For MgZnO2 (P-4m2), the aim was to find the biaxial strain in the (001) plane at which the volume per atom came to 11.745 Å³, to within 0.001 Å³. This was done by calculations with SCAN, using VASP. Only the settings -2, -1, 0, +1 and +2 % were open to calculation.

The value obtained in the first run, at 0 %, was 11.741 Å³.

The value obtained so far was too low. Since stretching a crystal usually gives it more volume, the next run used +1 %, which gave 11.747 Å³.

0 % and +1 % were neighbouring settings, and the target of 11.745 Å³ lay between their results, yet neither came within the tolerance. The closer was +1 %, with 11.747 Å³. A straight line between the two results reached the target at about +0.7 %.